### Search over pressure for the volume per atom of InAlSb2 (P-4m2)

Goal: find the pressure at which InAlSb2 (P-4m2) has a volume per atom of 30.525 Å³, within 0.200 Å³. We use PBEsol calculations in VASP 6.6.1. Values are available at 0, 2, 4 and 8 GPa. Other settings have no entries.

Run 1 is at 0 GPa. The result is 31.832 Å³.

Because pressure lowers the volume per atom, a value that is too high calls for a move to 2 GPa. The run with 2 GPa gives 30.648 Å³.

This matches the target of 30.525 Å³ within the tolerance. The search stops after two runs.